**The band gap of crystals of four elements and the search for a target value**

In this section I try to find which of 15 crystals of four elements has a band gap of 2.76 eV to within 0.20 eV, calculating the band gap of one candidate after another with r2SCAN in GPAW. The crystal structures used here had already been relaxed with PBE before these calculations were carried out.

The following table gives the mean atomic mass of each candidate, which was known before the search.

| candidate | structure | mean atomic mass (u) |
|---|---|---|
| Cs2CdHgF6 | Fm-3m | 69.3 |
| NaLiTa2O6 | R3 | 48.8 |
| Cu2ZnSnSe4 | I-4 | 78.4 |
| Ba2HfTiO6 | Amm2 | 59.7 |
| In4Sb2AsP | Pm | 101.1 |
| BaScInSi2 | Cmmm | 70.7 |
| Al2GaSbAs2 | I-4m2 | 65.9 |
| Na2Pb2I3Cl3 | P-4m2 | 94.7 |
| TaCuAgPt | Pmmm | 136.9 |
| Li4ZnCd3As4 | P-43m | 60.8 |
| BaSrZr2O6 | Amm2 | 50.3 |
| Cu2HgSnS4 | I-42m | 71.8 |
| Sr2HfTiO6 | I4/m | 49.8 |
| Na2LiN3O6 | Imm2 | 15.9 |
| SiGeN2O | Cm | 28.9 |

Earlier results for crystals of four elements show that those with a higher mean atomic mass mostly have a smaller band gap, and this trend was used to guide the choice of candidates.

I started with TaCuAgPt, and its band gap comes out as 0.00 eV.

Because the last result is too low, Cu2ZnSnSe4 was taken next, as its mean atomic mass of 78.4 u is lower, and the calculation gives 0.00 eV.

Since the result is too low, I chose a crystal with a lower mean atomic mass next, namely Na2LiN3O6 (15.9 u), and it gives 2.64 eV.

This value is sufficiently close to the target, so this crystal is the one the search was aiming for.